## Target ionisation energy within films with (11-20) faces

We want a crystal with an ionisation energy of 5.20 eV, within 0.05 eV, from a list of 10 films with (11-20) faces. Method: PBE, program: GPAW 26.7.0, one candidate per run.

Earlier calculations give the band gap for all candidates, collected in this table.

| candidate | crystal structure | film | band gap (eV) |
|---|---|---|---|
| AlGaSbP(11-20) | R3m | 8.3 Å | 1.03 |
| AgInTe2(11-20) | R3m | 4.7 Å | 1.47 |
| MgCdSeS(11-20) | R3m | 6.3 Å | 2.18 |
| ZnHgS2(11-20) | P3m1 | 8.0 Å | 1.53 |
| AlInSbN(11-20) | R3m | 3.9 Å | 1.44 |
| Zn4TeSe2S(11-20) | P3m1 | 6.1 Å | 2.10 |
| CaZn2Sb2(11-20) | P-3m1 | 4.5 Å | 1.29 |
| BeCdHgTe3(11-20) | P3m1 | 8.9 Å | 1.28 |
| La2AgIrSb2(11-20) | R3m | 9.5 Å | 0.30 |
| Si2GeC(11-20) | R3m | 3.6 Å | 0.88 |

Among films with (11-20) faces, a larger band gap mostly goes with a higher ionisation energy in earlier results. We use that to guide the choice.

Starting with La2AgIrSb2(11-20): 3.55 eV. Below target. Next is ZnHgS2(11-20), with a larger band gap (1.53 eV). Result: 5.96 eV. The linear estimate points to a band gap of about 1.14 eV. Closest among the rest is AlGaSbP(11-20), with 1.03 eV. Result: 4.89 eV. A straight line through the last two results puts the target at a band gap of about 1.17 eV. Of those left, BeCdHgTe3(11-20) (1.28 eV) is closest, and it gives 5.23 eV. This is the crystal we were looking for, found after four runs.